## Matching a set minimum optical phonon frequency within crystals of space group P4/mmm that contain palladium

The search covers 8 crystals of space group P4/mmm that contain palladium and seeks a minimum optical phonon frequency of 70.6 cm⁻¹, within 1.0 cm⁻¹, using HSE06 in the unnamed code for one candidate after another. Earlier calculations give the bulk modulus of each candidate, as the following table lists.

```
candidate,bulk modulus (GPa)
In4NiPd,88.6
La2CuPd,60.2
In4CoPd,91.3
Pd4SiGe,159.2
NiPd2Sn,168.3
InAuPd2,147.0
In4AuPd,78.6
Y3Zn2Pd,68.7
```

For crystals of space group P4/mmm that contain palladium, earlier results link a higher bulk modulus to a higher minimum optical phonon frequency in most cases. The choice of the next candidate follows this trend.

Starting with In4NiPd, the search obtains 79.8 cm⁻¹.

That is too high, so the next candidate has a lower bulk modulus: Y3Zn2Pd, with a bulk modulus of 68.7 GPa. It gives 71.3 cm⁻¹.

This crystal is the one the search looks for, so the search stops here.